Our question: at what biaxial strain in the (001) plane does the volume per atom of HfNiSn (half-Heusler) reach 19.278 Å³, within 0.050 Å³? We answer it with PBEsol calculations in VASP 6.6.1. Runs are possible at 0, +1.2, +2.4 and +3.6 %, and at no other setting.

We start at 0 %. The result is 18.310 Å³. Physics tells us that stretching a crystal usually gives it more volume. The value is too low, so we step to +1.2 %. The result is 18.622 Å³. A linear estimate from the last two runs puts the target near +3.7 %. We take the closest setting we have, +3.6 %. The result is 19.280 Å³. That is within the tolerance, so the search ends.

Below, each run appears once, in the order in which it was made.

```
strain (%),volume per atom (Å³)
0,18.310
1.2,18.622
3.6,19.280
```